Which of 12 sheets that contain tellurium has an interlayer binding energy of 0.3022 J/m², to within 0.0100 J/m²? We calculate the interlayer binding energy one candidate at a time with rev-vdW-DF2 in VASP 6.6.1.

Here are the layer spacings of the candidates, from calculations done before.

| candidate | form | layer spacing (Å) |
|---|---|---|
| HgPbTe2 | parallel, Te over a hollow | 8.44 |
| WTeSe | turned 180°, Te over a hollow | 6.94 |
| Cr2TeSe2 | turned 180°, Te over Cr | 9.32 |
| Ga2TeSe | turned 180°, Te over a hollow | 8.16 |
| MoTeSe | turned 180°, Te over Se | 7.41 |
| GeBi2Te4 | parallel, Te over Te | 15.22 |
| MoTe2 | turned 180°, Te over a hollow | 7.22 |
| SnBiSbTe4 | parallel, Te over Sb | 14.32 |
| SnSb2Te4 | turned 180°, Te over Te | 15.06 |
| PtTe | turned 180°, Te over Pt | 7.04 |
| CoTe2 | turned 180°, Te over Te | 6.01 |
| VTe2 | parallel, Te over Te | 7.56 |

The choice is guided by a trend seen in earlier results for sheets that contain tellurium: a larger layer spacing mostly means a lower interlayer binding energy. We start with CoTe2, which gives 0.4315 J/m². Since the value is too high, we move to Cr2TeSe2, which has a larger layer spacing (9.32 Å). The result is 0.3515 J/m². This is too high, so we go to a crystal with a larger layer spacing: SnSb2Te4, whose layer spacing is 15.06 Å. It gives 0.1845 J/m². We need a higher value, so we choose SnBiSbTe4 with its smaller layer spacing of 14.32 Å. It gives 0.3010 J/m². This crystal meets the target of 0.3022 J/m², so the search stops after four runs.